The target is a density of 4.823 g/cm³ for TiGeC2 (P6_3mc), with a tolerance of 0.008 g/cm³. We vary the biaxial strain in the (0001) plane and calculate each setting with PET-OMat-S+D3(BJ) in UPET 0.3.1. For this question the available settings are -0.8, 0, +0.8 and +1.6 %. Intermediate values cannot be run.

The first run, at +1.6 %, gives 4.668 g/cm³.

The result so far is too low, and stretching a crystal usually lowers its density. On that basis the search continues with 0 %, which returns 4.773 g/cm³.

A linear estimate from the last two runs puts the target near -0.76 %. We run at -0.8 %, the closest setting available, and get 4.825 g/cm³.

This meets the target of 4.823 g/cm³ within the tolerance, so no further runs are needed.

For reference, every run is collected in the following table in the order it was carried out.

| strain (%) | density (g/cm³) |
|---|---|
| 1.6 | 4.668 |
| 0 | 4.773 |
| -0.8 | 4.825 |